This study identifies, by calculation, the biaxial strain in the (001) plane required for the mean nearest-neighbour distance of TaC (rock salt) to equal 2.1861 Å within 0.0030 Å. All runs use PBE as implemented in CP2K. The search is restricted to the discrete settings -3, -2, -1 and 0 %.

The first calculation, at 0 %, gives 2.2301 Å.

The result to date is too high. It is established that stretching a crystal usually moves its atoms apart, so the search continues with -2 %, for which a value of 2.1855 Å is obtained.

The result agrees with 2.1861 Å to within the tolerance, so the search ends here, after two runs in total.

The interpolated setting for exactly 2.1861 Å is approximately -1.97 %.